# Strain along [0001] under uniaxial stress needed for a given minimum direct gap in AlGaO3 (R3c)

At which strain along [0001] under uniaxial stress does the minimum direct gap of AlGaO3 (R3c) reach 3.866 eV, within 0.005 eV? Calculations with PBEsol in SIESTA 5.4.2 answer this. The settings available for runs are -0.5, 0, +0.5 and +1 %, and no others.

At 0 %, the first run yields 3.934 eV. The value is too high. With one point the direction is unclear. At +1 %, the second run gives 3.863 eV. The run at +1 % gives 3.863 eV, which meets the target of 3.866 eV. The search took two runs. By interpolation, the value would be exactly 3.866 eV at about +0.958 %.